Which of these 11 crystals that contain tin has a band gap of 0.6 eV, within 0.1 eV? We calculate the band gap for one candidate at a time, using PBE in GPAW. Each candidate's mean nearest-neighbour distance is known from earlier calculations, as shown in this table:

```
candidate,mean nearest-neighbour distance (Å)
SnTeO4 (Cmmm),2.114
CoCu2SnSe4 (C2),2.429
Si3Sn (P-4m2),2.455
GeSnN2 (P2_1/c),1.940
Si9SnC2 (P3),2.020
HfSn3O8 (P2/m),2.089
Si3Ge2SnN8 (C2),1.787
AlAgSn2O6 (P4/mmm),2.150
SnPbBiP (R3m),2.804
SnP (P6_3/mmc),2.702
BaLi2SnSe4 (I-42m),2.682
```

To choose well, we use what earlier results show for crystals that contain tin, namely that a larger mean nearest-neighbour distance mostly comes with a smaller band gap.

For AlAgSn2O6, the first one we try, the band gap is 0.0 eV.

The value is below the target. We move to a smaller mean nearest-neighbour distance and pick GeSnN2, with 1.940 Å, which gives 1.2 eV.

Following a straight line through the two latest results, we want a mean nearest-neighbour distance near 2.045 Å. Si9SnC2, with 2.020 Å, is the closest one left. It gives 0.6 eV.

That is the crystal we wanted. The search ends here.